Goal: find which of 13 crystals that contain arsenic has a density of 5.000 g/cm³, within 0.200 g/cm³. We calculate the density one candidate at a time with r2SCAN in VASP 6.6.1. The table below gives the mean atomic mass, known in advance, for each candidate.

```
candidate  structure  mean atomic mass (u)
Ga3AlAs4          Cm                 66.98
ZnGaAs2        I-42d                 71.24
TaAs          P6/mmm                127.94
AlIn3As4        Amm2                 83.89
Ga3SbAs2        P3m1                 80.13
GaAs       rock salt                 72.32
MnAs       CsCl type                 64.93
In2SbAs          R3m                106.58
Ga2SbAs          R3m                 84.03
Ga3InAs4       P-43m                 77.96
As2O3          Fd-3m                 39.57
AsTe2         rutile                110.04
Pt2SiAs2      I4/mmm                113.62
```

Among crystals that contain arsenic, a higher mean atomic mass mostly goes with a higher density, according to earlier results. The search uses this to pick candidates.

1. We begin the search at Ga3SbAs2, which yields 5.361 g/cm³.
2. Since the value is too high, we try Ga3InAs4, which has a lower mean atomic mass (77.96 u). Result: 5.360 g/cm³.
3. That is too high, so we move to a crystal with a lower mean atomic mass: GaAs, at 72.32 u. It gives 6.347 g/cm³.
4. GaAs breaks the expected trend and moves the value away from the target. We note that the mean atomic mass is not everything and continue. We need a lower value and turn to Ga3AlAs4, with a lower mean atomic mass of 66.98 u. It returns 4.881 g/cm³.

This crystal fits 5.000 g/cm³, so the search closes after four runs.